Finding the shear strain between [110] and [001] that gives Mg4TiSnO8 (F-43m) a target minimum direct gap

This search asks at which shear strain between [110] and [001] the minimum direct gap of Mg4TiSnO8 (F-43m) reaches 3.04 eV, within 0.01 eV. PBE calculations in GPAW 26.7.0 answer it. All structures use geometries that r2SCAN relaxed beforehand. For this question, the data set offers runs at 0, +1.5, +3 and +4.5 % and nowhere else.

We start at +3 % and obtain 2.98 eV.

Too low, but one run leaves the direction unknown. We therefore run at +1.5 %, which yields 3.04 eV. This lies within the tolerance, so the search stops.